**Search for a bulk modulus target among crystals of the NiAs type**

This section searches 8 crystals of the NiAs type for a bulk modulus of 57 GPa within 1 GPa, calculating one candidate after another with rev-vdW-DF2 in VASP.

The table lists the mean nearest-neighbour distance of each candidate as obtained in earlier calculations.

```json
[
  {"candidate": "CdSe", "mean nearest-neighbour distance (Å)": 2.863},
  {"candidate": "InN", "mean nearest-neighbour distance (Å)": 2.366},
  {"candidate": "PbSe", "mean nearest-neighbour distance (Å)": 3.103},
  {"candidate": "SnS", "mean nearest-neighbour distance (Å)": 2.929},
  {"candidate": "PbS", "mean nearest-neighbour distance (Å)": 2.998},
  {"candidate": "SnSe", "mean nearest-neighbour distance (Å)": 3.034},
  {"candidate": "CuTe", "mean nearest-neighbour distance (Å)": 2.718},
  {"candidate": "GeSe", "mean nearest-neighbour distance (Å)": 2.847}
]
```

Earlier results for crystals of the NiAs type show that those with a larger mean nearest-neighbour distance mostly have a lower bulk modulus. This guides the choice of the next candidate.

Run 1: InN, 155 GPa. Too high. Next: PbS, with a larger mean nearest-neighbour distance (2.998 Å). Result: 55 GPa. Too low. Next: SnS, with a smaller mean nearest-neighbour distance (2.929 Å). Result: 50 GPa. The result for SnS runs counter to the expected trend and moves away from the target, which shows that more than the mean nearest-neighbour distance is involved. Further candidates are calculated. Since the value lies below the target, GeSe is chosen for its smaller mean nearest-neighbour distance of 2.847 Å. It yields 56 GPa. With this result the crystal matches the target of 57 GPa within the tolerance, and the search stops.